The task is to find the biaxial strain in the (100) plane giving Mg2SiSnAs4 (I-4) a minimum direct gap of 1.09 eV, to within 0.01 eV. Runs are done with PBEsol in VASP 6.6.1. At present, runs can be done only at -2, -1, 0, +1 and +2 %.

Starting at 0 % gives 1.02 eV. This falls short of the target. To learn the direction, we run at +1 % and get 0.98 eV. By a straight line through the last two points, the target lies near -1.8 %. At -2 %, the closest available, the result is 1.09 eV. This is within tolerance of the target, so the search ends.